### Target density of states near the Fermi level for Ni2SiGe (P2_1/m): search over thickness of a film with (010) faces

The aim is to find the thickness of a film with (010) faces at which Ni2SiGe (P2_1/m) has a density of states near the Fermi level of 0.662 states/eV per atom, to within 0.010 states/eV per atom. Calculations use PBE in SIESTA. The available runs cover 3.4, 5.1, 6.8 and 8.5 Å and no other settings.

The first run, at 6.8 Å, gives 0.472 states/eV per atom.

The result falls short of the target. To find the direction, we run at 3.4 Å and obtain 0.659 states/eV per atom. With this, the target is met and the search is complete.